We look among 14 crystals that contain silicon for a minimum optical phonon frequency of 186.8 cm⁻¹, within 8.0 cm⁻¹. The minimum optical phonon frequency is computed for a single candidate at a time, using PBE in GPAW. For each candidate, the bulk modulus comes from earlier calculations. They are listed here.

```
candidate              bulk modulus (GPa)
SiGe3 (P-4m2)                       67.85
Si2SnC3 (Imm2)                     181.37
Ti3Pt3SiGe2 (I-4m2)                156.28
Pd2Si (antifluorite)               158.98
SiO2 (I4_1/amd)                    235.32
Si2GeSnC2 (P3m1)                   106.96
NiMoSi (half-Heusler)              178.40
MgSiO3 (R3c)                       214.00
SnSiO4 (C222_1)                     12.96
RuMoSi (half-Heusler)              209.83
SiGe2Sn (P-4m2)                     57.93
SiGeSn2O8 (Immm)                   207.73
Co3IrSi3Ge (R3)                    210.46
NiPtSi (half-Heusler)              187.24
```

Earlier results for crystals that contain silicon show a pattern. Those with a higher bulk modulus mostly have a higher minimum optical phonon frequency. This guides the choice of the next candidate.

Ti3Pt3SiGe2 comes first. It gives 88.3 cm⁻¹. To bring the value up, we need a higher bulk modulus. SiO2 has 235.32 GPa and gives 328.0 cm⁻¹. A linear estimate points to a bulk modulus near 188.76 GPa. The nearest remaining candidate is NiPtSi, with 187.24 GPa. Its result is 197.0 cm⁻¹. A linear estimate puts the ideal bulk modulus at about 183.50 GPa. Among those left, Si2SnC3 is nearest with 181.37 GPa. It gives 191.9 cm⁻¹. This is the crystal the search was looking for.